Suppose we need the volume per atom of SiGe4Pb3 (P3m1) to be 28.69 Å³, to within 0.02 Å³. At which strain along [1-100] under uniaxial stress does that happen? Calculations with PBEsol in Quantum ESPRESSO can tell us. In this tutorial, the only settings we can run are -0.75, 0, +0.75 and +1.5 %.

As a first run, we take -0.75 %. This gives 28.58 Å³.

So far the value is too low. Since stretching a crystal usually gives it more volume, the next setting should lie on the side this points to, so we try 0 %. It gives 28.69 Å³. This result is close enough to the target of 28.69 Å³, and the search stops here after two runs.